The search covers 11 films that contain niobium for a density of states near the Fermi level of 0.47 states/eV per atom, within 0.02 states/eV per atom. Each candidate is run separately with PBEsol in the unnamed plane-wave code.

Earlier calculations already provide the mean nearest-neighbour distances of the candidates, shown here:

| candidate | crystal structure | film | mean nearest-neighbour distance (Å) |
|---|---|---|---|
| TaNbAl6(010) | C2/m | 3.8 Å | 2.6477 |
| NbB2(10-11) | P6/mmm | 4.2 Å | 1.9082 |
| Nb4Sn3(101) | I4/mmm | 10.6 Å | 2.7986 |
| TiNb2N3(010) | Cmcm | 7.6 Å | 2.1097 |
| NbMoAs2(10-10) | P-3m1 | 8.6 Å | 2.4861 |
| Nb2AlC(10-10) | P6_3/mmc | 8.0 Å | 2.2811 |
| TaNb2N3(11-20) | P-6m2 | 4.4 Å | 2.0895 |
| Nb2Al3Ni(10-10) | P6_3/mmc | 13.3 Å | 2.5526 |
| TiNbO4(100) | I-4m2 | 3.9 Å | 1.8657 |
| NbMnIr2(101) | – | 9 Å, Mn at the surface | 2.6391 |
| NbPSe(100) | Immm | 5.1 Å | 2.4321 |

Earlier results for films that contain niobium show that a larger mean nearest-neighbour distance mostly goes with a higher density of states near the Fermi level, which guides the choice.

Nb2Al3Ni(10-10) comes first. Its density of states near the Fermi level is 0.57 states/eV per atom. This is too high. The next candidate should have a smaller mean nearest-neighbour distance. NbPSe(100), at 2.4321 Å, gives 0.68 states/eV per atom. The result for NbPSe(100) moved away from the target, against the rule of thumb, so mean nearest-neighbour distance is not all that counts. The search goes on. To come down, the next choice is TiNb2N3(010), whose mean nearest-neighbour distance of 2.1097 Å is smaller. It gives 0.47 states/eV per atom. That matches the target of 0.47 states/eV per atom, so this is the crystal sought, found after three runs.